# Screening crystals of the CsCl type for a given elastic constant C44

Which of these 10 crystals of the CsCl type comes to an elastic constant C44 of 92.0 GPa, within 2.0 GPa? Each is calculated in turn with EAM using LAMMPS 22 Jul 2025. For each candidate, the volume per atom is already known from previous calculations:

```
candidate  volume per atom (Å³)
TiPt                     16.666
AlNi                     11.357
FePd                     13.147
MgAu                     19.085
CoCu                     11.682
TiPd                     16.766
TiNi                     14.150
AgPb                     23.147
FeCo                     11.373
CuAg                     14.788
```

Within crystals of the CsCl type, earlier results link a larger volume per atom to a lower elastic constant C44 in most cases. This points the search to the next candidate.

1. We begin with TiPt. Its elastic constant C44 comes out as 78.7 GPa.
2. The result is below the target. We turn to CuAg, whose volume per atom is smaller at 14.788 Å³, and obtain 62.4 GPa.
3. Contrary to the expectation from its volume per atom, CuAg is further from the target. We continue with this in mind. To raise the result, we choose AlNi, whose volume per atom of 11.357 Å³ is smaller. The calculation gives 121.1 GPa.
4. Based on a straight line through the last two values, the target lies at a volume per atom of approximately 13.058 Å³. The closest candidate not yet calculated is FePd, at 13.147 Å³, and its result is 91.3 GPa.

With a value this close to the target of 92.0 GPa, this crystal is the answer, found after four runs.